# Crystals that contain tin screened by Fermi velocity

This search looked for a crystal among 8 crystals that contain tin whose Fermi velocity came to 11.380 ×10⁵ m/s within 0.300 ×10⁵ m/s, calculating each candidate in turn with LDA in VASP. Before these calculations, all structures had been relaxed using PBE. For all candidates, the mean atomic mass had been known in advance:

| candidate | mean atomic mass (u) |
|---|---|
| InAuSn2 (P-3m1) | 137 |
| SnP (P-3m1) | 75 |
| LiNi2Sn (Heusler) | 61 |
| Ni3Sn (R-3m) | 74 |
| GaSn (NiAs type) | 94 |
| Cu2AgSn (Heusler) | 88 |
| SnGeSiC (Pmm2) | 58 |
| CuAuSn2 (P-3m1) | 124 |

For crystals that contain tin, earlier results showed that the Fermi velocity was mostly higher where the mean atomic mass was higher. The search made use of this. The first candidate was SnGeSiC, with a Fermi velocity of 7.943 ×10⁵ m/s. A result that low called for a higher mean atomic mass. The next candidate, Cu2AgSn, with a mean atomic mass of 88 u, gave 11.649 ×10⁵ m/s. This crystal was the one sought, and no further candidates were examined.